**Determination of the share of Zn replaced by Cd that yields a prescribed lattice parameter a in MgZn2O3 (Cm)**

At which share of Zn replaced by Cd does the lattice parameter a of MgZn2O3 (Cm) come to 12.967 Å, within 0.050 Å? This is determined below with SevenNet-l3i5 in SevenNet 0.13.0. The settings considered here are restricted to 0, 25, 50, 75 and 100 %.

The first run, at 50 %, yields 12.467 Å.
The result falls short of the target. A second run, at 75 %, is needed to establish the direction, and it gives 12.811 Å.
The last step went in the right direction but not far enough, so 100 % is tried next. It gives 12.946 Å.
The result is therefore sufficiently close to the target of 12.967 Å, and no further runs were needed.